For Si2GeSnO8 (Pm), we search for the biaxial strain in the (100) plane that gives a mean nearest-neighbour distance of 1.849 Å within 0.001 Å, calculating each setting with SevenNet-l3i5 in SevenNet. Keep in mind that calculations are available only at -2.25, -1.5, -0.75 and 0 %, so the answer has to be one of these settings.

We start at -0.75 % and obtain 1.847 Å.
So far the result is too low. Recall that stretching a crystal usually moves its atoms apart. Following that, we try 0 % next and obtain 1.850 Å.
The run at 0 % gives 1.850 Å and meets the target of 1.849 Å, after two runs.